Target: an effective electron mass of 0.15 mₑ for Ga2In2AsP3 (R3m), within 0.01 mₑ. Setting varied: strain along [0001] under uniaxial stress. Each run is calculated with rSCAN in VASP. Before these calculations, all structures had been relaxed with r2SCAN. The set of permitted settings is limited to -3, -1.5, 0, +1.5 and +3 %.

A first calculation at 0 % gives 0.08 mₑ.

The value is below the target, and the direction is not yet known. A second run is made at +3 %, giving 0.06 mₑ.

The last step went the wrong way. The next run is at −1.5 %, on the other side, and gives 0.15 mₑ.

This value is close enough to the target, and the search stops here.